## Screening crystals that contain aluminium for a target minimum direct gap

Target: a minimum direct gap of 2.025 eV, within 0.200 eV. Candidates: 16 crystals that contain aluminium. Method: r2SCAN in VASP 6.6.1, one candidate at a time. For each candidate, the mean nearest-neighbour distance is known from earlier calculations. The table shows these values.

| candidate | structure | mean nearest-neighbour distance (Å) |
|---|---|---|
| AlIn5As6 | P3m1 | 2.592 |
| AlGa2As3 | I-4m2 | 2.455 |
| KAlMo2O8 | P-3m1 | 1.858 |
| AlGa2N3 | Cmc2_1 | 1.905 |
| Al2GaInP4 | P-4m2 | 2.393 |
| AlIn3As2N2 | C2 | 2.159 |
| ScAl2InN4 | P4/mmm | 2.150 |
| Sc3AlN4 | P4/mmm | 2.120 |
| AlIn2N3 | Imm2 | 1.981 |
| LuAl3O6 | R3 | 1.898 |
| TiAl2PbO6 | R32 | 1.916 |
| AlGa5N6 | Cm | 1.928 |
| Al2GaSb3 | I-4m2 | 2.669 |
| AlInCu2O4 | P2/m | 1.891 |
| Li2AlGaSe4 | I-4 | 2.434 |
| AlSb | Pa-3 | 2.639 |

The choice follows a trend seen in earlier results for crystals that contain aluminium. When the mean nearest-neighbour distance is larger, the minimum direct gap is mostly smaller.

1. The first candidate is AlSb. Its minimum direct gap comes out as 0.318 eV.
2. Below the target, so we move to a smaller mean nearest-neighbour distance. Al2GaInP4 has 2.393 Å and gives 2.001 eV.

This crystal meets the target of 2.025 eV. The search ends here.